Finding the right biaxial strain in the (010) plane for a chosen density in GeSn5 (Cm)

At which biaxial strain in the (010) plane does the density of GeSn5 (Cm) reach 5.68 g/cm³, give or take 0.01 g/cm³? Calculations with GFN1-xTB in tblite 0.8.0 can answer that. Only 0, +1.2, +2.4 and +3.6 % are available as settings for the runs.

The search opens at +3.6 %, with a result of 5.61 g/cm³.

Physics gives a clear hint here, since stretching a crystal usually lowers its density. As the value so far is too low, the next step is +1.2 %, which yields 5.69 g/cm³.

This is close enough to the target of 5.68 g/cm³, and the search stops.

Between the runs, an interpolation puts the exact value of 5.68 g/cm³ at about +1.50 %.